Tuning the band gap of ZnSe (wurtzite) through the biaxial strain in the (0001) plane

To find the biaxial strain in the (0001) plane at which ZnSe (wurtzite) attains a band gap of 1.073 eV, within 0.010 eV, we performed a series of PBEsol calculations with VASP. Since runs are possible only at 0, +1, +2 and +3 %, the answer is restricted to these values.

An initial calculation at +1 % yields 1.258 eV.
This value is too high, and since a single run does not show in which direction to proceed, a second calculation was performed at +3 %, giving 1.066 eV.
This is close enough to the target of 1.073 eV to fall within the tolerance, which ended the search.
If one interpolates between the runs, the target of exactly 1.073 eV is reached near +2.93 %.